FeCo3B4 (Pm): the strain along [010] under uniaxial stress that gives a Sommerfeld coefficient of 3.68 mJ/(K²·mol of atoms) within 0.02 mJ/(K²·mol of atoms) is sought. Each run uses PBEsol+DMFT in w2dynamics. Geometry came from a prior PBEsol relaxation. The calculations assume a paramagnet at 600 K. Only -2.25, -1.5, -0.75 and 0 % are open for calculation.

At 0 % the result is 3.86 mJ/(K²·mol of atoms). Starting at an end of the range gave a value that was too high. That leaves settings on one side only. The next run uses -1.5 % and gives 3.68 mJ/(K²·mol of atoms). This result is close enough to 3.68 mJ/(K²·mol of atoms), and the search ends.